**Search among crystals of four elements for a target effective hole mass**

This report covers a search among 9 crystals of four elements for an effective hole mass of 1.985 mₑ within 0.050 mₑ. Each candidate is calculated separately with PBE in Quantum ESPRESSO. The geometries were taken from a previous relaxation with LDA. Earlier calculations give the following values of minimum direct gap for the candidates.

```
candidate          minimum direct gap (eV)
GaIn2BiO6 (R3)                        2.50
SrLi2GeS4 (I-42m)                     2.07
BaZr2PbO6 (Amm2)                      3.85
LuGaIn2O6 (R3)                        2.60
BaSrZr2O6 (Amm2)                      3.61
AlGaIn2O6 (R3)                        2.59
TaAlGe2O6 (Fm-3m)                     2.07
AlCdS2Cl (P2/m)                       1.76
InCdS2Cl (P2/m)                       0.94
```

Earlier results for crystals of four elements show that those with a larger minimum direct gap mostly have a larger effective hole mass. This guides the choice of candidates. First candidate: LuGaIn2O6. Calculated effective hole mass: 2.389 mₑ. The value exceeds the target. Next is TaAlGe2O6, which has a smaller minimum direct gap (2.07 eV). Result: 0.416 mₑ. The last two results, joined by a straight line, point to a minimum direct gap of roughly 2.49 eV. Next: GaIn2BiO6 (2.50 eV), result 1.998 mₑ. The search ends here with this crystal. Total: three runs.